### Films that contain nitrogen: picking a crystal by its work function

Which of 9 films that contain nitrogen has a work function of 4.30 eV, within 0.08 eV? You calculate the work function for one candidate at a time with PBE in CP2K. Earlier calculations give the mean nearest-neighbour distance for every candidate. We collect these values in the following table.

```
candidate      crystal structure                   film  mean nearest-neighbour distance (Å)
Ti2NbCN2(001)               Immm                  4.6 Å                               2.1040
NbVN2(11-20)                P3m1                  7.8 Å                               1.9177
Ca2N(11-20)                 R-3m                  5.4 Å                               2.2662
VN(110)              zinc blende                 13.8 Å                               1.8810
TaWN2(010)                Pmc2_1                  5.8 Å                               2.1129
TaMoN2(10-10)                  –  8 Å, N at the surface                               2.1304
Ta2WN3(10-10)                  –  9 Å, N at the surface                               2.0168
ZrTiN2(110)               P4/mmm                  6.7 Å                               2.1582
TaNb2CN2(010)               Immm                  8.8 Å                               2.1580
```

For films that contain nitrogen, previous calculations show that mean nearest-neighbour distance and work function mostly move in opposite directions. A larger mean nearest-neighbour distance thus points to a smaller work function, and we choose accordingly.

ZrTiN2(110) comes first, with a work function of 2.54 eV. Too low, so you choose NbVN2(11-20), whose mean nearest-neighbour distance is smaller at 1.9177 Å. The calculation gives 3.94 eV. The result lies below the target. You move to a smaller mean nearest-neighbour distance and pick VN(110) (1.8810 Å), which yields 4.63 eV. The search ends here without a match. The results so far and the rule that guides the search place the mean nearest-neighbour distance of the wanted crystal between 1.8810 Å and 1.9177 Å, but none of the untried candidates lies in that range. The closest result is that of VN(110), at 4.63 eV.